Search among crystals that contain gallium for a crystal with the wanted transverse speed of sound

Aim: find among 11 crystals that contain gallium one whose transverse speed of sound is 1.283 km/s, within 0.070 km/s. Candidates are run one by one with PET-OMAD-S in UPET.

Each candidate's mean atomic mass is already on hand and is given in the table below.

\begin{tabular}{lrr}
\hline
candidate & structure & mean atomic mass (u) \\
\hline
AlGaSbAs & Pc & 73.35 \\
AlGaIn4Sb6 & P3m1 & 107.21 \\
Ga2CoRu & P4/mmm & 74.86 \\
Ga3CdPt2 & Pn-3m & 118.62 \\
Al2Ga4As3P3 & C2 & 54.21 \\
AlGa3In8P12 & P1 & 63.60 \\
AlGaInB5N8 & Pm & 23.60 \\
GaIr & Pnma & 130.97 \\
Ga2Pd & antifluorite & 81.96 \\
Al3Ga5Au4 & P-43m & 101.45 \\
Al2GaCu3S6 & C2/m & 42.22 \\
\hline
\end{tabular}

The choice is steered by earlier results for crystals that contain gallium, in which mean atomic mass and transverse speed of sound mostly move in opposite directions, a higher mean atomic mass going with a lower transverse speed of sound.

1. The calculation for Al2Ga4As3P3, the first candidate, gives 3.090 km/s.
2. That is too high, so a crystal with a higher mean atomic mass is next: Ga3CdPt2, whose mean atomic mass is 118.62 u. It gives 1.236 km/s.

This is the crystal we were looking for, so the search stops here.